At what strain along [001] under uniaxial stress does PtMo (Pmma) reach a mean nearest-neighbour distance of 2.735 Å, to within 0.001 Å? To find out, we run PET-MAD-S 1.6 calculations in UPET at several settings. Calculations are possible at -1, -0.5, 0, +0.5 and +1 %, and at no other settings.

We start at +0.5 % and get 2.726 Å. This is too low. To find out which way the value moves, we make a second run at −0.5 % and get 2.732 Å.

Going by a straight line through the two latest results, the target should be at roughly −1.00 %. So we take −1 %, the nearest available, and obtain 2.735 Å. That is close enough to 2.735 Å, and the search ends after three runs.